# Finding the biaxial strain in the (111) plane at which ScIn3 (Cu3Au type) has the required volume per atom

For ScIn3 (Cu3Au type), the biaxial strain in the (111) plane that gives a volume per atom of 21.961 Å³, within 0.020 Å³, is sought here with PBEsol in VASP 6.6.1. The accessible settings are limited to -1.5, -1, -0.5 and 0 %, and no intermediate values can be run.

At 0 %, the first run gives 22.108 Å³. Because stretching a crystal usually gives it more volume, a value that is too high indicates which side to search next. The choice is -1 %, giving 21.841 Å³. Using a straight line through the last two runs, the estimate is about -0.55 %. The nearest setting, -0.5 %, yields 21.974 Å³. This is within the tolerance of the target, and the search ends.